Sr2VO4 (I4/mmm): which biaxial strain in the (110) plane gives an in-plane stress of 2.0 GPa, to within 0.4 GPa? Calculations with PET-OMat-S in UPET should answer this. Possible settings for the runs: -1.5, -0.75, +0.75 and +1.5 % only.

At -1.5 % the result is -3.9 GPa.

+0.75 % next, because the value is too low and more stretching needs more tensile stress. Result: 1.8 GPa. This is close enough to 2.0 GPa, so the search ends here, after two runs.